# Finding the right thickness of a film with (100) faces for the density of states near the Fermi level of HfTiN (Cmmm)

The density of states near the Fermi level of HfTiN (Cmmm) should come to 0.73 states/eV per atom, within 0.01 states/eV per atom. The question is which thickness of a film with (100) faces achieves this, and PBEsol calculations in VASP 6.6.1 settle it. Runs were possible at a fixed set of values, namely 3.5, 6.9, 10.4 and 13.9 Å.

The first run, at 6.9 Å, gives 0.71 states/eV per atom. The result lies below the target. A second run, at 13.9 Å, is needed to find the direction. It yields 0.61 states/eV per atom. The step took the value further from the target. So we try 3.5 Å, on the opposite side. There the value is 0.73 states/eV per atom. The value falls within the tolerance. With three runs, the search is complete.